At which biaxial strain in the (100) plane does HfTi4N5 (I4/m) have a density of 7.8 g/cm³, within 0.1 g/cm³? The calculations below, done with r2SCAN in VASP, answer this. Runs are possible only at -4.5, -3, -1.5 and 0 %.

The first setting is −1.5 %. The result is 7.5 g/cm³.

The value so far is too low. Since stretching a crystal usually lowers its density, the next run was −3 %, which gave 7.6 g/cm³.

The last step went the right way but not far enough, so the next run is at −4.5 %, further on. It gives 7.8 g/cm³.

−4.5 % gives 7.8 g/cm³, which meets the target. The search took three runs.